The pressure is sought at which the mean nearest-neighbour distance of Zr3HfO8 (P4/mmm) comes to 2.180 Å, to within 0.001 Å. Runs use PBEsol with VASP. The answer is limited to the computed settings, which are 0, 2.5, 5 and 7.5 GPa.

At 0 GPa, the starting point, the result is 2.187 Å.

The last result is too high. As pressure usually brings the atoms closer together, the next candidate is 2.5 GPa, whose run gives 2.180 Å.

This satisfies the tolerance. No more settings are tried.